Picking a crystal by its Debye temperature from crystals of space group P-6m2

Which of 12 crystals of space group P-6m2 has a Debye temperature of 215.1 K, within 10.0 K? The Debye temperature is calculated with PET-OMat-S in UPET, one candidate at a time. The volume per atom of each candidate is known from earlier calculations:

```
candidate  volume per atom (Å³)
Cr5W2N7                     8.9
W3MoN4                     10.3
TiAl2Ag                    16.6
Co2GeP                     12.8
LuGaIn2O6                  13.2
Co2AgPd                    14.0
Co3Pd                      12.1
Cr2AsP                     15.0
Ni2BiAs                    17.1
LiMg7                      22.2
Ta6AlSiC4                  13.2
InPd4Bi                    18.1
```

In earlier results for crystals of space group P-6m2, volumes per atom and Debye temperatures mostly move in opposite directions: a larger volume per atom, a lower Debye temperature. The selection follows this trend. The calculation for W3MoN4, the first candidate, yields 469.6 K. Too high, so next comes a crystal with a larger volume per atom: InPd4Bi, at 18.1 Å³. It gives 162.6 K. A straight line through the last two results gives a target volume per atom of about 16.8 Å³. TiAl2Ag, at 16.6 Å³, is the closest one left and yields 422.1 K. From the last two results, a linear estimate puts the target near a volume per atom of 17.8 Å³. The next candidate is therefore Ni2BiAs, with 17.1 Å³. It gives 220.7 K. It meets the target 215.1 K, and the search ends with this crystal.